I searched 12 sheets that contain hafnium for a band gap of 0.938 eV, allowing 0.040 eV either way, calculating one candidate at a time with PBE+D3(BJ) in the unnamed plane-wave code. The table below lists the mean nearest-neighbour distance of each candidate, taken from earlier calculations.

```
candidate           form  mean nearest-neighbour distance (Å)
HfSn2SeS5   single layer                                2.569
HfTeS           5 layers                                2.651
Zr3HfSe8    single layer                                2.681
ZrHfTe2Se2      4 layers                                2.741
Zr2HfTaS8       2 layers                                2.498
Zr3Hf2S10       2 layers                                2.549
Hf3SeS5     single layer                                2.553
ZrHf2S6         2 layers                                2.544
HfSeS       single layer                                2.588
HfPt2S6     single layer                                2.416
Hf3TiSe8        2 layers                                2.623
Hf3Se2S4        2 layers                                2.563
```

In my earlier results for sheets that contain hafnium, those with a larger mean nearest-neighbour distance mostly have a smaller band gap. I used this to guide the choice, but only within sheets that contain hafnium.

First I calculated HfSeS and got 0.731 eV. To bring the value up, I turned to a crystal with a smaller mean nearest-neighbour distance. That was Zr3Hf2S10, at 2.549 Å, which gave 1.026 eV. A straight line through the last two results puts the target at a mean nearest-neighbour distance of about 2.561 Å. Of the candidates left, Hf3Se2S4 comes nearest with 2.563 Å, and it gave 0.685 eV. Too low. I picked Hf3SeS5 next, with a smaller mean nearest-neighbour distance of 2.553 Å, and obtained 0.959 eV. That matches the target of 0.938 eV within the tolerance, which makes this crystal the one sought. The search took four runs.